A maximum gap near the Fermi level of 0.54 eV, within 0.09 eV, is sought among 12 point defects in crystals that contain gallium, calculating the candidates one by one with PBEsol in VASP 6.6.1. Earlier calculations give the distance to the site's neighbours of each candidate, as listed in the table below.

```
candidate    crystal structure                      defect  mean distance to neighbours (Å)
AlGaO3                      Cm                     8.33% P                             2.18
Ga3As2P                     Cm  Ge-doped, cell of 24 atoms                             2.42
Al5GaP2N4                 P31m                      20% Pb                             2.54
Ga5In3N8                  P3m1  Cd-doped, cell of 48 atoms                             2.22
Al2Ga2InAs5                R3m  Mg-doped, cell of 30 atoms                             2.56
Ga2CdO4                 spinel                     3.12% N                             2.03
AlGaCu2O4                P-3m1  Cd-doped, cell of 32 atoms                             2.17
AlGa2InO6                   R3  Si-doped, cell of 40 atoms                             1.83
InGaZnO4                   R3m                     6.25% N                             2.13
Ga3SbAsP                  Imm2  Al-doped, cell of 30 atoms                             2.51
Al3GaO6                     R3  Ce-doped, cell of 40 atoms                             2.32
Ga2In3P5                 I-4m2                      20% Te                             2.80
```

Among point defects in crystals that contain gallium, a larger distance to the site's neighbours has mostly come with a smaller maximum gap near the Fermi level in earlier results, which guides the selection. Starting with Al-doped Ga3SbAsP, the result is 0.32 eV. Since the result is too low, Ge-doped Ga3As2P is taken next, with its smaller distance to the site's neighbours of 2.42 Å. It gives 0.53 eV. The crystal sought is thus found, its value meeting the target of 0.54 eV within the tolerance.